The task is to find the biaxial strain in the plane normal to [001] at which TiO2 (anatase) has a volume per atom of 11.12 Å³, to within 0.01 Å³. The calculations use LDA in the unnamed plane-wave code. The available settings are 0, +0.6, +1.2 and +1.8 %, and no others can be used for a run.

We start at 0 % and obtain 11.02 Å³.

The value so far is too low. Since stretching a crystal usually gives it more volume, the next run uses +0.6 %, which gives 11.05 Å³.

A straight line through the last two runs reaches the target at about +2.00 %. The nearest setting available is +1.8 %, and it gives 11.12 Å³.

This is close enough to 11.12 Å³, so the search is complete after three runs.